# Locating the strain along [0001] under uniaxial stress that yields the required volume per atom in Hf3NbFe8 (P3m1)

The volume per atom of Hf3NbFe8 (P3m1) is calculated at several values of strain along [0001] under uniaxial stress with SevenNet-l3i5 in SevenNet 0.13.0, until it reaches 14.03 Å³ to within 0.01 Å³. Runs can be carried out at -1.6, -0.8, 0, +0.8 and +1.6 %, and nowhere in between.

At 0 %, the first calculation gives 13.94 Å³.

At this stage the result is too low. It is known that stretching a crystal usually gives it more volume, so the search moved to +0.8 %, which gave 13.98 Å³.

On a linear estimate from the two latest runs, the target lies near +1.80 %. The nearest setting is +1.6 %, giving 14.02 Å³.

This meets the target within the tolerance, so the search is complete after three runs.

For reference, the runs are summarised here in the sequence in which they were made.

| strain (%) | volume per atom (Å³) |
|---|---|
| 0 | 13.94 |
| 0.8 | 13.98 |
| 1.6 | 14.02 |